I looked for the thickness of a film with (001) faces that gives VPt2 (Immm) a density of states near the Fermi level of 1.05 states/eV per atom, allowing 0.04 states/eV per atom either way. The calculations use WC in FLEUR. The crystal structures were relaxed beforehand with PBE, not with the method used here. The available runs cover 4.2, 8.4, 12.6 and 16.8 Å and nothing in between.

I start at 8.4 Å and get 1.29 states/eV per atom. The value is too high. With a single run I cannot tell the direction, so I make a second run at 12.6 Å, which gives 1.17 states/eV per atom.

The value moved toward the target but not enough, so I try 16.8 Å, further along. It gives 1.05 states/eV per atom. That is close enough, so no further runs were needed.